Among 15 films that contain hafnium, one with a density of states near the Fermi level of 0.51 states/eV per atom, within 0.02 states/eV per atom, was sought. Candidates were calculated one after another with PBE, using GPAW. The mean nearest-neighbour distance of each candidate, known from earlier calculations, was as follows.

| candidate | crystal structure | film | mean nearest-neighbour distance (Å) |
|---|---|---|---|
| HfSi(100) | NiAs type | 9.4 Å | 2.6580 |
| HfTiSi4(110) | F222 | 4.3 Å | 2.4765 |
| HfAlRu2(110) | – | 9 Å, Al at the surface | 2.6379 |
| HfTiSi2(010) | P2_1/m | 3.7 Å | 2.5473 |
| HfGa(11-20) | WC type | 10.9 Å | 2.8731 |
| Hf3Ge2(100) | P4/mbm | 3.6 Å | 2.7733 |
| HfNbCN(110) | P4/mmm | 9.0 Å | 2.1655 |
| ZrHfZn2(110) | P4mm | 8.7 Å | 2.7774 |
| ScHf2(11-20) | – | 10 Å, Sc at the surface | 3.0407 |
| Hf3WO8(010) | Cmmm | 3.5 Å | 2.0030 |
| HfTa2C3(10-10) | P-3m1 | 11.1 Å | 2.1259 |
| Zr2Hf3Ni5(001) | – | 10 Å, Zr at the surface | 2.5961 |
| HfNbC2(11-20) | R-3m | 9.7 Å | 2.1763 |
| HfTi2C3(10-10) | P-3m1 | 10.9 Å | 2.1093 |
| ScZrHf2Si4(100) | – | 11 Å, Sc at the surface | 2.6092 |

The search was guided by a trend seen earlier for films that contain hafnium: where the mean nearest-neighbour distance was larger, the density of states near the Fermi level was mostly higher as well.

ZrHfZn2(110) was calculated first. Its density of states near the Fermi level was 0.88 states/eV per atom.

The value lay above the target, so HfTiSi4(110), with a smaller mean nearest-neighbour distance (2.4765 Å), followed. It gave 0.50 states/eV per atom.

With this result the crystal sought was found, and no further candidates were calculated.